### The density of crystals that contain antimony: a search for a target value

We have 12 crystals that contain antimony. We want one with a density of 4.79 g/cm³, give or take 0.20 g/cm³. Each candidate is calculated in turn, using LDA in SIESTA 5.4.2.

The table below lists the mean atomic mass of each candidate. These values are already known.

```
candidate              mean atomic mass (u)
NaLi5Sb2 (P3m1)                        37.7
Al3SbN2 (P3m1)                         38.5
GaSbP2 (P3m1)                          63.4
ZnInSbTe (R3m)                        107.4
TaFeSb (half-Heusler)                 119.5
Al2GaSb3 (Imm2)                        81.5
Ge2SbPTe5 (P3m1)                      104.0
SbAsTe2S (C2/m)                        96.8
NbRuSb (half-Heusler)                 105.2
Al2SbF (P-6m2)                         48.7
Al4In4Sb5As3 (P3m1)                    87.5
Ga5SbAs2P2 (R3m)                       68.2
```

For crystals that contain antimony, past results show a trend. When the mean atomic mass is higher, the density is mostly higher as well. We let this guide the search.

Candidate one is Ge2SbPTe5, with a result of 6.45 g/cm³.

Above the target, so the next candidate should have a lower mean atomic mass. Al4In4Sb5As3, at 87.5 u, gives 5.02 g/cm³.

A linear estimate from the last two results points to a mean atomic mass near 84.8 u. The closest remaining candidate is Al2GaSb3, with 81.5 u. Its result is 4.73 g/cm³.

That is our crystal. In total we made three runs.